# The band gap of films with (11-20) faces that contain selenium and the selection of a candidate

This section seeks, among 11 films with (11-20) faces that contain selenium, one whose band gap is 0.893 eV within 0.090 eV. Each candidate is calculated in turn with r2SCAN in the unnamed code. The table below lists the mean nearest-neighbour distance of each candidate, taken from earlier calculations.

```
candidate	crystal structure	film	mean nearest-neighbour distance (Å)
GeSnSeS(11-20)	R3m	6.0 Å	2.45
ZnCdSeS(11-20)	R3m	10.0 Å	2.43
Zn4CdTeSe4(11-20)	R3m	6.1 Å	2.45
Hg2SeS(11-20)	P3m1	6.4 Å	2.54
MgZn4SeS4(11-20)	R3m	7.7 Å	2.30
Zn2BeTeSe2(11-20)	P3m1	4.0 Å	2.30
Be3CdSeS3(11-20)	R3m	3.6 Å	2.08
Zn3Hg2SeS4(11-20)	R3m	5.9 Å	2.35
CdHg2Te2Se(11-20)	P3m1	6.9 Å	2.71
Cd3SeS2(11-20)	P-3m1	3.9 Å	2.51
ScInSe2(11-20)	R3m	7.6 Å	2.64
```

Among films with (11-20) faces that contain selenium, a larger mean nearest-neighbour distance has mostly gone with a smaller band gap in earlier results, and the choice of candidates follows this.

1. Starting with Cd3SeS2(11-20), the calculation gives 1.373 eV.
2. Next comes ScInSe2(11-20), chosen for its larger mean nearest-neighbour distance of 2.64 Å because the last result was too high, and it yields 0.950 eV.

With this result inside the tolerance, the search among crystals ends after two runs.